For AlSb (zinc blende), the goal is a minimum direct gap of 0.981 eV within 0.020 eV, and PBEsol calculations in Elk 10.4.9 are used to find the biaxial strain in the (111) plane that achieves it. The crystal structures used here had been relaxed beforehand with a different method, r2SCAN. Because the runs could be performed only at -2, -1, 0, +1 and +2 %, the search for the wanted value is restricted to these settings.

The search opens with a run at +1 %, which gives 1.183 eV. The result lies above the target, and with only one run the direction is unknown, so a second run follows at −1 %, giving 1.435 eV.

Drawing a straight line through the last two results places the target near +2.6 %. The run at +2 %, the nearest possible setting, gives 0.993 eV. The result falls within the tolerance, which ends the search after three runs.

Each run described in this section appears in the table below, arranged in the order in which it was made.

```
strain (%)  minimum direct gap (eV)
1                             1.183
−1                            1.435
2                             0.993
```